Problem: find the strain along [100] under uniaxial stress at which the volume per atom of Si5GeSb8 (Pm) reaches 32.708 Å³ within 0.020 Å³. The volume per atom is calculated with MACE-MPA-0 in MACE 0.3.16. The set of permitted settings is restricted to 0, +1, +2 and +3 %.

A first calculation at 0 % returns 32.485 Å³. The current result is too low, and stretching a crystal usually gives it more volume. The search therefore moves to +1 %. Result: 32.592 Å³.

A straight line through the last two runs reaches the target at about +2.1 %. The nearest available setting is +2 %, which gives 32.702 Å³. With this result the target of 32.708 Å³ is reached within the tolerance, and the search stops.